**Which of the films with (100) faces has the wanted ionisation energy**

The aim is to find, among 13 films with (100) faces, one with an ionisation energy of 6.7 eV, within 0.1 eV. Candidates are calculated one at a time with PBE in CP2K.

From earlier calculations, the band gap is known for every candidate:

| candidate | crystal structure | film | band gap (eV) |
|---|---|---|---|
| Sr2TiSnO6(100) | I4/m | 11.3 Å | 2.545 |
| Ti2O3(100) | Pnma | 3.9 Å | 0.504 |
| HfSnO4(100) | Cmmm | 10.1 Å | 0.818 |
| NbNO(100) | I4_1md | 3.9 Å | 1.835 |
| NbVO5(100) | Pmn2_1 | 9.3 Å | 1.609 |
| Sc5InN6(100) | C2/m | 6.8 Å | 0.835 |
| ZrO2(100) | P4_2/mnm | 9.8 Å | 3.882 |
| MgTa2O6(100) | P4_2/mnm | 4.8 Å | 3.382 |
| Si5Ge2C(100) | I-4 | 5.3 Å | 0.623 |
| Sr2MgWO6(100) | I4/m | 11.3 Å | 2.068 |
| GeSnO4(100) | P-42_1m | 4.7 Å | 2.470 |
| MgZnF4(100) | – | 13 Å, F at the surface | 4.314 |
| HgWTeO6(100) | P-42_1m | 10.6 Å | 2.384 |

For films with (100) faces, earlier results indicate that the ionisation energy is mostly higher where the band gap is larger, which informs the choice of candidate.

Starting with GeSnO4(100), the ionisation energy comes out as 8.3 eV.

Too high. Next comes Sc5InN6(100), whose band gap is smaller at 0.835 eV, and it gives 3.8 eV.

Using a straight line through the last two results, the target band gap is about 1.889 eV. Among the remaining candidates NbNO(100) is closest, at 1.835 eV, and yields 6.9 eV.

From a linear estimate through the last two results, the target lies near a band gap of 1.770 eV. The closest remaining candidate is NbVO5(100), at 1.609 eV, giving 6.8 eV.

This is within the tolerance of the target, so this crystal is the one sought.